At what pressure does the lattice parameter c of SrLi2Ta2S7 (I4/mmm) come to 19.4497 Å, within 0.1000 Å? To answer this, we ran calculations with PBE in the unnamed plane-wave code at a sequence of settings. The calculations could only be carried out at 0, 2, 4 and 8 GPa, so the answer has to be read from these settings.

We began at 0 GPa and obtained 21.0409 Å.

The value obtained so far was too high, and since pressure usually shortens the lattice parameters, the search moved to 2 GPa, which gave 20.0345 Å.

The last two runs, joined by a straight line, point to about 3.2 GPa. At 4 GPa, the nearest setting we could use, the calculation gave 19.5137 Å.

This lies within the tolerance, so the search ended here after three runs.